The question is which share of Si replaced by Sn gives Si3Ge3N8 (Pm) a mean nearest-neighbour distance of 1.8937 Å, within a tolerance of 0.0070 Å. Each step is a calculation with PET-MAD-S 1.6, carried out in UPET. Because runs can only be performed at 0, 33.3, 66.7 and 100 %, the question comes down to choosing among these settings.

A first calculation at 0 % yields 1.7573 Å.
Since the opening run was already at an extreme setting and fell short, the search could only move in one direction from there. It turned next to 66.7 %, which yields 1.8327 Å.
The last step went the right way but not far enough, so the next run goes further, to 100 %. It gives 1.8920 Å.
This is within the tolerance of the target value, so no further runs are needed.